At what biaxial strain in the (0001) plane does Zr5C2N3 (R-3m) reach a mean nearest-neighbour distance of 2.3371 Å, within 0.0030 Å? I addressed this with a series of r2SCAN calculations in VASP. Calculations can be carried out only at the following settings: -3, -1.5, 0, +1.5 and +3 %.

My first run used 0 % and gave a value of 2.3054 Å. The value obtained so far was too low. Since stretching a crystal usually moves its atoms apart, I chose +3 % as the next setting, which gave 2.3389 Å. The result agrees with the target within the tolerance, and the search was complete after two runs. Between the computed settings, 2.3371 Å would be reached exactly at approximately +2.84 %.